Which of 14 crystals of four elements has an effective electron mass of 0.19 mₑ, within 0.02 mₑ? The effective electron mass is calculated for one candidate at a time with PBEsol in the unnamed code.

The candidates and their minimum direct gaps from earlier calculations are listed in the table.

```json
[
  {"candidate": "Mg4ZnCdO6 (Pm)", "minimum direct gap (eV)": 2.42},
  {"candidate": "ScZn3InO6 (R3m)", "minimum direct gap (eV)": 1.32},
  {"candidate": "HfSiN2O (Cc)", "minimum direct gap (eV)": 3.75},
  {"candidate": "Mg2Zn2HgSe5 (I-4m2)", "minimum direct gap (eV)": 0.89},
  {"candidate": "ZrHf2Ge3N8 (P1)", "minimum direct gap (eV)": 2.30},
  {"candidate": "Al2GaInO6 (R3)", "minimum direct gap (eV)": 3.36},
  {"candidate": "YInCdO4 (R3m)", "minimum direct gap (eV)": 1.02},
  {"candidate": "Lu2CdSiO6 (R-3)", "minimum direct gap (eV)": 3.65},
  {"candidate": "HfZn2SnO6 (R3)", "minimum direct gap (eV)": 2.52},
  {"candidate": "ScZnInO4 (R3m)", "minimum direct gap (eV)": 1.83},
  {"candidate": "MgPb3Te2Se2 (R3m)", "minimum direct gap (eV)": 0.52},
  {"candidate": "CaInAsO (P6_3mc)", "minimum direct gap (eV)": 0.76},
  {"candidate": "ScAl2BiO6 (I-42m)", "minimum direct gap (eV)": 2.65},
  {"candidate": "Zn2CdTe2Se (Cm)", "minimum direct gap (eV)": 0.70}
]
```

Earlier results on crystals of four elements give a trend. Where the minimum direct gap is larger, the effective electron mass is mostly larger. The choice of candidate follows it.

Lu2CdSiO6 goes first and gives 0.38 mₑ. This is above the target. A candidate with a smaller minimum direct gap is needed, and Al2GaInO6 (3.36 eV) is chosen. It gives 0.31 mₑ. By a straight line through the last two results, the target lies near a minimum direct gap of 2.86 eV. ScAl2BiO6 comes closest among the rest (2.65 eV) and gives 0.31 mₑ. The result is above the target, so a crystal with a smaller minimum direct gap comes next. This is ZrHf2Ge3N8, with 2.30 eV. Its result is 1.30 mₑ. The result for ZrHf2Ge3N8 moved away from the target, against the rule of thumb. So the minimum direct gap is not all that counts. The search goes on. Being above the target, the result points to a crystal with a smaller minimum direct gap. For MgPb3Te2Se2, with 0.52 eV, the calculation gives 0.20 mₑ. This crystal matches the target. The search ends after five runs.